Among 9 crystals of space group R3m, which reaches an effective hole mass of 0.6 mₑ to within 0.1 mₑ? GPAW calculations with rSCAN, one candidate at a time, will tell. Geometries come from an earlier relaxation with PBEsol. Previous calculations provide the band gap for each candidate, shown in the table.

```
candidate,band gap (eV)
InAlN2,1.2
Tl3AsS3,1.0
ScInN2,1.6
AlBSbAs,0.9
Sb3AsS3,1.7
Bi3AsS3,1.3
ZrSiC2,1.2
GaAlN2,3.4
ScGaN2,2.7
```

Guide for the choice: in earlier results for crystals of space group R3m, the effective hole mass was mostly larger where the band gap was larger.

The first candidate is ScGaN2, with an effective hole mass of 0.8 mₑ. Above the target. Next is Sb3AsS3, whose band gap is smaller at 1.7 eV, with a result of 1.1 mₑ. Sb3AsS3 gives a result further from the target than its band gap would suggest. The band gap is not all that counts, and the search goes on. Since that is too high, AlBSbAs, with a smaller band gap of 0.9 eV, is next. Result: 0.2 mₑ. A straight line through the last two results puts the target at a band gap of about 1.3 eV. Nearest among the rest is Bi3AsS3 (1.3 eV), which gives 0.7 mₑ. It meets the target 0.6 mₑ, and the search ends with this crystal.